For BaHg2As2 (I4/mmm), the aim was to find the strain along [110] under uniaxial stress at which the transverse strain came to -0.7 %, to within 0.1 %. This was done by calculations with PET-OMAD-S, using UPET. Only the settings -2.4, -1.2, +1.2 and +2.4 % were open to calculation.

At -2.4 %, the first calculation yielded 0.7 %. The value obtained so far was too high. Since a crystal that is stretched in one direction usually shrinks across it, the next run used +1.2 %, which gave -0.4 %. A straight line through the last two runs reached the target at about +2.2 %. The nearest available setting was +2.4 %, which gave -0.8 %. This result met the target of -0.7 % within the tolerance, which ended the search after three runs.

All calculations mentioned in this section appear below, listed in the sequence in which they were run.

```
strain (%)  transverse strain (%)
-2.4                          0.7
1.2                          -0.4
2.4                          -0.8
```